## Crystals with the spinel structure: locating a crystal with a chosen isotopically pure lattice thermal conductivity at 300 K

Target: an isotopically pure lattice thermal conductivity at 300 K of 29.9 W/(m K), within 1.0 W/(m K). Candidates: 11 crystals with the spinel structure. Method: PBEsol in VASP 6.6.1, one candidate per run. For each candidate, the transverse speed of sound is known from earlier calculations. The values are as follows.

```
candidate  transverse speed of sound (km/s)
MgGa2O4                                 3.9
ZnIn2O4                                 3.0
Mg2SiO4                                 5.8
MgRh2O4                                 2.8
In2CdS4                                 2.2
MgAl2Se4                                2.5
ZnGa2O4                                 3.6
Mg2SnO4                                 3.7
ZnAl2O4                                 4.7
CdAl2O4                                 3.7
Li2MoO4                                 3.1
```

For crystals with the spinel structure, transverse speed of sound and isotopically pure lattice thermal conductivity at 300 K mostly rise together in earlier results. A higher transverse speed of sound therefore suggests a higher isotopically pure lattice thermal conductivity at 300 K.

1. For CdAl2O4, the first candidate, the isotopically pure lattice thermal conductivity at 300 K is 12.2 W/(m K).
2. Since the value is too low, we try ZnAl2O4. Its transverse speed of sound of 4.7 km/s is higher. The result is 29.9 W/(m K).

This is the crystal sought. In total, two runs were made.